LDA calculations in CP2K are used to find, among 13 films with (11-20) faces, one with a density of states near the Fermi level of 0.355 states/eV per atom. A result within 0.030 states/eV per atom counts as a match. Candidates are calculated one by one. Below is the mean nearest-neighbour distance for every candidate. These values were calculated earlier.

```
candidate         crystal structure                    film  mean nearest-neighbour distance (Å)
SiGe2C(11-20)                  P3m1                   7.1 Å                                 2.02
NiCuSb2(11-20)                P-3m1                  14.2 Å                                 2.51
Al(11-20)                       hcp                   9.9 Å                                 2.72
Ni2AsP(11-20)                 P-6m2                   3.5 Å                                 2.20
TiNiSi4(11-20)                 R-3m                   7.3 Å                                 2.30
Ti2CO(11-20)                   R-3m                   9.0 Å                                 2.04
Si3Ge2C(11-20)                 P3m1                   5.4 Å                                 2.13
NiTe2(11-20)              CdI2 type                   9.6 Å                                 2.47
SiGe2Pb(11-20)                 P3m1                   6.3 Å                                 2.46
CdSnTe2(11-20)                 R-3m                   6.5 Å                                 2.89
La3Cd4Hg2(11-20)                  –  8 Å, Cd at the surface                                 3.02
Al2CS(11-20)                    R3m                   8.5 Å                                 1.94
La2Ni2I(11-20)                P-6m2                   6.1 Å                                 2.73
```

The choice is guided by earlier results for films with (11-20) faces. In these, a larger mean nearest-neighbour distance mostly comes with a higher density of states near the Fermi level. The first run is for NiCuSb2(11-20). Its density of states near the Fermi level is 0.438 states/eV per atom. This is too high. A crystal with a smaller mean nearest-neighbour distance is next: SiGe2Pb(11-20), with 2.46 Å. It gives 0.546 states/eV per atom. The result for SiGe2Pb(11-20) moved away from the target, against the rule of thumb. The mean nearest-neighbour distance is not all that counts. As the result exceeds the target, we turn to a crystal with a smaller mean nearest-neighbour distance, namely Ni2AsP(11-20) (2.20 Å), which yields 0.484 states/eV per atom. Too high. SiGe2C(11-20) is chosen next for its smaller mean nearest-neighbour distance of 2.02 Å. The result is 0.083 states/eV per atom. The last two points, joined by a straight line, reach the target near a mean nearest-neighbour distance of 2.14 Å. Si3Ge2C(11-20) is the nearest candidate left (2.13 Å). It gives 0.407 states/eV per atom. A straight line through the last two results puts the target at a mean nearest-neighbour distance of about 2.11 Å. Of the candidates left, Ti2CO(11-20) comes nearest, with 2.04 Å. It gives 0.339 states/eV per atom. This crystal is the match. The search took six runs.